Choice of the share of Al replaced by In for a wanted band gap in Zn2Al3GaO8 (R-3m)

The task is set for Zn2Al3GaO8 (R-3m). At which share of Al replaced by In does its band gap come to 3.19 eV, within 0.10 eV? Calculations with HSE06@PBE in GPAW 26.7.0 are used to answer this. A separate method, PBE, was used earlier to relax the structures. Calculations can be carried out at 0, 33.3, 66.7 and 100 %, and at no other settings.

At 100 %, a first value of 2.76 eV is obtained. Too low a value was returned by the first run. That run had been made at an extreme setting. For this reason the remaining candidates all lie on one side, and 33.3 % is taken next. The result is 3.94 eV. From a linear estimate, the target is expected near 76 %. So 66.7 % is used, as the closest setting. The result is 3.23 eV. The tolerance is met, so no further runs are needed.